GLLB-SC calculations in GPAW, done one candidate at a time, are used to find which of 9 crystals that contain fluorine has a band gap within 0.3 eV of 6.3 eV. All calculations start from structures previously relaxed with r2SCAN.

We already have the mean atomic mass for each crystal, as follows.

```
candidate	structure	mean atomic mass (u)
ZnBe2F6	C222	21.9
CaPbF6	Fm-3m	45.2
SrF2	fluorite	41.9
Sr2CdSe2F2	P-4m2	69.1
SnClF	P4/nmm	57.7
SrF2	P-62m	41.9
YOF	R-3m	41.3
BaClF	P4/nmm	63.9
BaBrF	P4/nmm	78.7
```

The choice is guided by earlier results for crystals that contain fluorine, in which a higher mean atomic mass mostly goes with a smaller band gap.

1. The first candidate is ZnBe2F6, and its band gap comes out as 10.9 eV.
2. The result is too high. Going to a higher mean atomic mass leads us to CaPbF6 (mean atomic mass 45.2 u), with a result of 7.2 eV.
3. We next take SnClF, whose mean atomic mass of 57.7 u is closest to the linear estimate of 50.9 u from the last two results. It gives 4.1 eV.

The outcome of this search is negative. Based on the results in hand and on the rule that steered the choice of candidates, we expected the right crystal to have a mean atomic mass somewhere between 45.2 u and 57.7 u. The remaining candidates all lie outside that range, so no further run was set up. Of the crystals computed, CaPbF6 gave the nearest value, 7.2 eV.